# Screening crystals of the CsCl type to match a target Debye temperature

Which of 11 crystals of the CsCl type had a Debye temperature of 295 K, within 9 K? To find out, we calculated the Debye temperature of one candidate at a time, using CHGNet 0.3.0 in the chgnet package.

The table below lists the mean atomic mass of each candidate, which was already known before the search.

| candidate | mean atomic mass (u) |
|---|---|
| ZrV | 71.08 |
| YMg | 56.61 |
| AlIr | 109.60 |
| YAu | 142.94 |
| ScRu | 73.01 |
| LuZn | 120.17 |
| AlRh | 64.95 |
| AlCo | 42.96 |
| HfCo | 118.71 |
| ScAg | 76.41 |
| AlNi | 42.84 |

Our choice was guided by earlier results for crystals of the CsCl type. In those, a higher mean atomic mass had mostly come with a lower Debye temperature.

The search started with ScAg. The calculation gave 117 K.

Since the value was too low, the next candidate needed a lower mean atomic mass. We took AlNi (42.84 u), which gave 288 K.

That was close enough, and we had found the crystal we were after.